The aim is to find the pressure at which the lattice parameter c of ZnPbTe2 (I4/mcm) reaches 6.99 Å, within 0.01 Å. Calculations with PBE in Quantum ESPRESSO 7.5 answer this. The search is restricted to 0, 2, 4 and 8 GPa, since runs are possible at these settings alone.

At 8 GPa, the result is 6.87 Å. The value obtained so far was too low. It is known that pressure usually shortens the lattice parameters. The next run therefore used 2 GPa, on the side this points to. It gave 7.06 Å. Following a straight line through the two latest results, the target should lie near 4.2 GPa. The run is made at 4 GPa and yields 6.99 Å. This value is within the tolerance. The search ends after three runs.